### Search over the pressure for a target phonon-limited resistivity at 300 K of ScS (rock salt)

For ScS (rock salt), the pressure giving a phonon-limited resistivity at 300 K of 34.2 μΩ cm (within 0.4 μΩ cm) is determined by a series of r2SCAN runs in the unnamed plane-wave code. Calculations are available for 0, 2, 4 and 8 GPa only.

A first run at 2 GPa gives 33.1 μΩ cm. With the value too low and only one run available, the direction is unknown. A second run is therefore made at 4 GPa, giving 27.8 μΩ cm. Since the last step was in the wrong direction, the next run is made at 0 GPa, on the other side. This yields 34.1 μΩ cm. At 0 GPa, a value of 34.1 μΩ cm is found, which meets the target. The search required three runs.